Screening crystals that contain lead for a chosen formation energy

The question is which of 11 crystals that contain lead has a formation energy of -1.84 eV/atom, within 0.08 eV/atom. The formation energy is calculated for one candidate at a time with PBE in VASP.

For each candidate, the mean nearest-neighbour distance is known from previous calculations and is shown below.

```
candidate   structure  mean nearest-neighbour distance (Å)
MnPbS3         P6_3mc                                2.423
GeSn2Pb3           Cm                                2.813
CsTlPb2Br6     Pmn2_1                                3.120
ScPb2SbO6       Fm-3m                                2.188
MgPb             Pmma                                3.255
TiSnPb2O6        P4mm                                2.065
Cd2NiAuPb2       F222                                2.883
Ti2SnPb3O9       P4mm                                2.038
GeSnPb8C6       F-43m                                2.443
Pb5As             R32                                3.437
BaHgPbSe3         P-6                                2.945
```

Among crystals that contain lead, earlier results indicate that a larger mean nearest-neighbour distance usually goes with a higher formation energy. That trend is used to guide the search. Starting with CsTlPb2Br6, the calculation gives -1.20 eV/atom. The result is too high, so a crystal whose mean nearest-neighbour distance is smaller comes next. That is GeSn2Pb3 (2.813 Å), which gives 0.18 eV/atom. For GeSn2Pb3 the value went the wrong way despite the rule of thumb, which shows that the mean nearest-neighbour distance alone does not decide the outcome. Even so, the search goes on. Being too high, this calls for a candidate with a mean nearest-neighbour distance that is smaller. Ti2SnPb3O9, at 2.038 Å, gives -2.01 eV/atom. A straight line through the last two results puts the target at a mean nearest-neighbour distance of about 2.098 Å. Of the remaining candidates, TiSnPb2O6 comes closest at 2.065 Å, and it gives -1.86 eV/atom. The calculation for TiSnPb2O6 gives -1.86 eV/atom, which satisfies the target, and the search ends after four runs.